### Screening crystals of space group P-31m for a target formation energy

The candidates are 10 crystals of space group P-31m. The goal is a formation energy of -0.6248 eV/atom, within 0.0400 eV/atom. Each candidate is calculated separately with PBE in GPAW. The following table lists the mean atomic mass of the candidates, which is already known.

| candidate | mean atomic mass (u) |
|---|---|
| ScInCu2O4 | 44 |
| Ta2C | 125 |
| Ta5WN6 | 98 |
| Ta5CrN6 | 87 |
| MnAs2O6 | 33 |
| HfTa5N6 | 97 |
| Cd2BiAsS6 | 70 |
| Ta5MoN6 | 90 |
| AlInCu2O4 | 42 |
| PbSb2O6 | 61 |

In earlier results for crystals of space group P-31m, the mean atomic mass and the formation energy mostly rise together. Candidates with a higher mean atomic mass are therefore expected to have a higher formation energy. This guides the choice.

1. The first candidate is Ta5CrN6. Its formation energy comes out as -0.8204 eV/atom.
2. The result lies below the target. The search moves to a higher mean atomic mass. The next candidate is Ta5WN6, with 98 u. It yields -0.8089 eV/atom.
3. The value is too low. Ta2C is calculated next, because its mean atomic mass of 125 u is higher. The result is -0.6072 eV/atom.

The sought crystal has been found. No further candidates are checked.